**Finding the share of Sn replaced by Si that gives SnC (zinc blende) the wanted volume per atom**

To find the share of Sn replaced by Si that gives SnC (zinc blende) a volume per atom of 10.33 Å³ (within 0.30 Å³), I ran GPAW with r2SCAN at several settings. Keep in mind that the settings are limited to 0, 25, 50, 75 and 100 %.

I started at 50 %. That gave 12.93 Å³. The value was too high. With one point I didn't know the direction, so I tried 75 %. That gave 11.62 Å³.

A straight line through the last two runs reaches the target at about 100 %. The nearest available setting is 100 %. It gave 10.40 Å³. This lies within the tolerance of the target. The search took three runs.